For Ge (P6_3/mmc), the share of Ge replaced by C is varied until the volume per atom is 17.1 Å³ within 0.9 Å³. Each run is an LDA calculation in VASP 6.6.1. Possible settings: 0, 25, 62.5, 87.5 and 100 % only.

A first calculation at 100 % yields 5.6 Å³.

87.5 % comes next, because the first run, made at an extreme setting, gave too low a value and left settings on one side only. Result: 7.1 Å³.

Drawing a straight line through the last two results puts the target near 4 %. Next run at 0 %, the nearest available, gives 22.6 Å³.

A straight line through the last two runs reaches the target at about 31 %. The nearest available setting is 25 %, which gives 16.8 Å³.

The search ends with this run, as the result lies within the tolerance.